### Search over share of O replaced by S for a given bulk modulus of Na4SiGeO6 (Cm)

For Na4SiGeO6 (Cm), the share of O replaced by S is sought at which the bulk modulus equals 36 GPa within 3 GPa. The search uses SevenNet-l3i5 as implemented in SevenNet 0.13.0. Runs may be carried out at 16.7, 66.7, 83.3 and 100 %, and at no other settings.

Starting at 16.7 % yields 46 GPa. Next is 83.3 %, which gives 27 GPa. It was chosen because the first run, at an extreme of the range, gave a value above the target, so only one side of the range was left to search.

The last two points, joined by a straight line, meet the target at around 52 %. Taking the nearest available setting, 66.7 %, the result is 29 GPa. No setting meets the tolerance. The target of 36 GPa lies between the results for the neighbouring settings 16.7 % and 66.7 %, but neither is close enough. The nearer is 66.7 %, at 29 GPa. A straight line between the two results reaches the target at about 46 %.